For HfTi3Si8 (Amm2), which biaxial strain in the (100) plane gives a volume per atom of 13.838 Å³, within 0.030 Å³? We answer this with calculations in VASP, using PBEsol. The choice of settings is limited to -3, -2, -1 and 0 %, and no further values can be calculated.

The search starts at 0 %. The result there is 14.437 Å³.

So far the result is too high. Given that stretching a crystal usually gives it more volume, the setting on the side indicated is -1 %, and it yields 14.230 Å³.

Drawing a straight line through the last two results, we expect the target at about -2.9 %. The nearest setting we can use is -3 %. It gives 13.829 Å³.

This is within the tolerance of the target, and the search is complete.